## Finding a crystal with a wanted minimum direct gap among crystals that contain lead

Among 11 crystals that contain lead, which reaches a minimum direct gap of 3.91 eV to within 0.10 eV? Calculations with VASP at the HSE06 level, one crystal at a time, decide it. Relaxation of the structures was done earlier with PBE.

Each candidate with its known mean atomic mass:

\begin{tabular}{lr}
\hline
candidate & mean atomic mass (u) \\
\hline
CdPb4Se5 (I-4m2) & 134 \\
Ba4PbO5 (I4/mmm) & 84 \\
Cs2Pb2I3Cl3 (P-4m2) & 117 \\
SrZr2PbO6 (Pmm2) & 57 \\
Pb7Se5S2 (R-3m) & 136 \\
MgCdPb2O6 (R3) & 65 \\
PbTe (zinc blende) & 167 \\
Pb5Te4Se (C2/m) & 163 \\
PbZrO3 (R3m) & 69 \\
TiSnPb2O6 (Amm2) & 68 \\
Sc2HfPbO6 (Pmn2\_1) & 57 \\
\hline
\end{tabular}

Earlier results for crystals that contain lead show that those with a higher mean atomic mass mostly have a smaller minimum direct gap, which guides the choice.

1. The search begins with Sc2HfPbO6, at 4.44 eV.
2. Too high. Next is PbZrO3, with the higher mean atomic mass of 69 u, giving 4.17 eV.
3. A straight line through the last two results puts the target at a mean atomic mass of about 81 u. Closest among those left is Ba4PbO5 (84 u), which gives 1.92 eV.

No untried candidate has a mean atomic mass between 69 u and 84 u, the range indicated by the results and the search rule. The search therefore ends after three runs without a match, with PbZrO3 closest at 4.17 eV.